**Matching a target volume per atom within crystals that contain cobalt**

Goal: among 11 crystals that contain cobalt, one with a volume per atom of 12.961 Å³, within 0.200 Å³. Candidates run one by one with rev-vdW-DF2 in CP2K 2026.2.

Mean atomic mass is known for all candidates and listed here:

```
candidate   structure  mean atomic mass (u)
Co2Ge        P6_3/mmc                 63.50
ScCo2Si2       I4/mmm                 43.80
InCo3SnS2        R-3m                 67.78
CoMo2        fluorite                 83.61
CoSi            P2_13                 43.51
AlCoAg           I4mm                 64.59
La2CoNi           R3m                 98.86
AlCoAg2        P4/mmm                 75.41
HfCo2Si2       I4/mmm                 70.51
FeCoSi4          R-3m                 37.85
TiTaCo2Ru2       Imm2                 91.47
```

The choice is guided by earlier results for crystals that contain cobalt: where the mean atomic mass is higher, the volume per atom is mostly larger. First candidate: CoMo2, volume per atom 15.482 Å³. The result is too high, so HfCo2Si2 follows, its mean atomic mass lower at 70.51 u. Result 13.213 Å³. By a straight line through the last two points, the target lies near 69.06 u in mean atomic mass. InCo3SnS2 (67.78 u) is nearest and gives 15.859 Å³. InCo3SnS2 moved away from the target, against the rule of thumb, so mean atomic mass is not all that counts. The search continues. To bring the result down, ScCo2Si2 was tried, having a lower mean atomic mass of 43.80 u. It gives 13.479 Å³. The last two results, joined by a straight line, reach the target at a mean atomic mass of approximately 38.58 u. The next candidate is therefore FeCoSi4 (37.85 u), giving 12.911 Å³. This crystal meets the target of 12.961 Å³ within tolerance. Search ends.